## A search through crystals that contain copper for a wanted value of degree of spin polarisation near the Fermi level

Calculations with PBE in GPAW, one candidate at a time, are used to find which of 12 crystals that contain copper has a degree of spin polarisation near the Fermi level of 82.5 %, within 3.0 %. From earlier calculations we already know the mean nearest-neighbour distance of every candidate. These values are collected in the following table.

```
candidate             mean nearest-neighbour distance (Å)
Co2Cu4Ag (C2/m)                                      2.48
Co2Cu (P4/mmm)                                       2.38
TiFeCoCu (P4mm)                                      2.52
Ba2CuS3 (P-6)                                        2.51
ZnCuO2 (Pmc2_1)                                      1.99
TiCoCuPt (P4mm)                                      2.58
CuClF (half-Heusler)                                 2.44
CoCu (P-3m1)                                         2.47
Co2Cu3AgSn2 (Amm2)                                   2.63
Cs2CuF6 (Fm-3m)                                      2.18
Co3Cu2 (P-3m1)                                       2.36
CoCu3 (Fm-3m)                                        2.49
```

We can be guided by a trend seen before in crystals that contain copper: those with a larger mean nearest-neighbour distance mostly have a lower degree of spin polarisation near the Fermi level. Our first choice is Cs2CuF6, which gives 100.0 %. Since the value is too high, we look for a larger mean nearest-neighbour distance. Co3Cu2, at 2.36 Å, gives 80.8 %. This crystal meets the requirement, and we stop here after two runs.